Tuning the mean nearest-neighbour distance of CdS (zinc blende) by biaxial strain in the (110) plane

The target is a mean nearest-neighbour distance of 2.517 Å for CdS (zinc blende), with an accepted deviation of 0.001 Å. The required biaxial strain in the (110) plane is found from a series of Stillinger-Weber calculations in LAMMPS 22 Jul 2025. Only the settings -1.5, -1, -0.5 and 0 % are available for runs.

The search is started at 0 %, where 2.527 Å is found.

The value obtained so far is too high. Since stretching a crystal usually moves its atoms apart, the next run is made with -1 %, which gives 2.508 Å.

A linear estimate places the target at about -0.53 %. Since -0.5 % is the nearest setting available, the next run is made there, with a result of 2.517 Å.

The search therefore ends, the target of 2.517 Å having been reached within the tolerance after three runs.